### Screening crystals that contain carbon by transverse speed of sound

In this exercise, the transverse speed of sound of 12 crystals that contain carbon is calculated one candidate at a time, using MACE-MPA-0 in MACE 0.3.16, until one comes within 0.070 km/s of 2.997 km/s. The table below lists the volume per atom of every candidate, taken from earlier calculations.

| candidate | structure | volume per atom (Å³) |
|---|---|---|
| Mn3GaC | Pm-3m | 11.5 |
| ZrNb3C2N2 | Pm | 11.7 |
| MgSnSeC | Aem2 | 20.7 |
| Sc3InC | Pm-3m | 18.7 |
| TaMoC2 | P-6m2 | 11.0 |
| TiNbSiC | R3m | 13.7 |
| HfWSnC | R3m | 16.0 |
| Ca4CSI2 | C2/m | 26.8 |
| TiNbCN | Pmm2 | 10.9 |
| Ti4V4CN7 | Amm2 | 9.1 |
| CaCd2C3N6 | C2/m | 14.2 |
| Nb6AlSiC4 | P-6m2 | 13.4 |

To guide the choice, we rely on earlier results for crystals that contain carbon: where the volume per atom is larger, the transverse speed of sound is mostly lower.

For TiNbSiC, the first candidate, the calculated transverse speed of sound is 3.510 km/s.

The value lies above the target, and the next choice is therefore HfWSnC, with a larger volume per atom of 16.0 Å³. Its result is 2.224 km/s.

The last two results, joined by a straight line, point to a volume per atom near 14.6 Å³. We therefore try CaCd2C3N6 (14.2 Å³), the nearest remaining candidate, and obtain 2.519 km/s.

After three runs, the search stops without a match. Judging by the results so far and the rule that guided the search, the crystal we want should have a volume per atom between 13.7 Å³ and 14.2 Å³, but none of the untried candidates falls in that range. The closest result was that of CaCd2C3N6, at 2.519 km/s.